A crystal is sought among 11 crystals that contain iron whose mean nearest-neighbour distance lies within 0.020 Å of 2.087 Å. The candidates are calculated in turn with r2SCAN, run in VASP.

The mean atomic mass of each candidate is known beforehand. The values are:

| candidate | structure | mean atomic mass (u) |
|---|---|---|
| ZrFePbBiO6 | Imm2 | 66 |
| FeS2 | Pa-3 | 40 |
| FeRuSi4 | Pmma | 45 |
| FeSn | P6/mmm | 87 |
| MnFe2Ni | P4mm | 56 |
| SrFeO2 | P4/mmm | 44 |
| MnFe4Co3 | Cmmm | 57 |
| FeB | Cmcm | 33 |
| Fe3Co3Pt2 | P-4m2 | 92 |
| FeSi | CsCl type | 42 |
| AlFe | CsCl type | 41 |

Among crystals that contain iron, earlier results show a common trend: the higher the mean atomic mass, the larger the mean nearest-neighbour distance, in most cases. This trend directs the search.

1. First, AlFe is calculated, with a mean nearest-neighbour distance of 2.467 Å.
2. A candidate with a lower mean atomic mass should bring the value down. The next one is FeB, whose mean atomic mass is 33 u, and it gives 1.963 Å.
3. A straight line through the last two results puts the target at a mean atomic mass of about 35 u. Of the remaining candidates, FeS2 comes nearest (40 u) and gives 2.182 Å.

After three runs, the search stops. The guiding rule, applied to the results so far, calls for a mean atomic mass between 33 u and 40 u, and no candidate that remains untried has a mean atomic mass in that interval. The nearest value was found for FeS2: 2.182 Å.